The question is which of the 11 films that contain silicon reaches a work function of 4.37 eV within 0.04 eV. Each candidate gets its own calculation with r2SCAN in VASP 6.6.1.

The mean nearest-neighbour distance of each candidate is known from earlier calculations. The table lists it.

```
candidate        crystal structure    film  mean nearest-neighbour distance (Å)
WSiC2(11-20)                   R3m   4.6 Å                                1.866
WMoSi4(110)                 P4/mmm   4.5 Å                                2.518
TiTaSi2Ge2(110)               F222   6.3 Å                                2.463
Si4C(11-20)                    R3m   5.2 Å                                2.077
Si7C(100)                     C2/m  11.2 Å                                2.093
YbSi(001)                     Cmcm   9.6 Å                                2.721
FeSi(001)                    P2_13   6.6 Å                                2.305
CoSi2(111)                fluorite  12.3 Å                                2.281
HfNi2Si(001)                  Pmma  18.1 Å                                2.412
NiSi(001)                    P2_13   8.9 Å                                2.309
Co3Ni2Si10(100)               C2/m  10.9 Å                                2.271
```

Earlier results for films that contain silicon show that a larger mean nearest-neighbour distance mostly goes with a smaller work function. This guides the choice among the candidates.

1. The first calculation, for TiTaSi2Ge2(110), gives 4.72 eV.
2. That is too high. The next candidate has a larger mean nearest-neighbour distance. It is YbSi(001), at 2.721 Å, and it gives 3.53 eV.
3. By a straight line through the last two results, the target lies near a mean nearest-neighbour distance of 2.539 Å. WMoSi4(110) comes closest among the rest (2.518 Å) and gives 4.40 eV.

This is the crystal sought. The search took three runs.